## Which strain along [100] under uniaxial stress gives Ga3AlAs4 (Pmm2) the wanted band gap

To find the strain along [100] under uniaxial stress at which the band gap of Ga3AlAs4 (Pmm2) is 1.40 eV, within 0.02 eV, I ran a series of calculations with GLLB-SC in GPAW 26.7.0. For the structures, I took the ones previously relaxed with PBEsol. Bear in mind that the calculations can be set up at 0, +1, +2 and +3 % and at no other settings.

To begin with I tried 0 %, which gave 1.50 eV.

Because the run at the end of the range already gave too high a value, the remaining candidates all lay on one side of it. Of those, +2 % was next, and it gave 1.30 eV.

The last two runs, joined by a straight line, point to about +1.0 %. I ran the nearest setting available, +1 %, which came out at 1.40 eV.

Since this lies within the tolerance, the search was complete after three runs.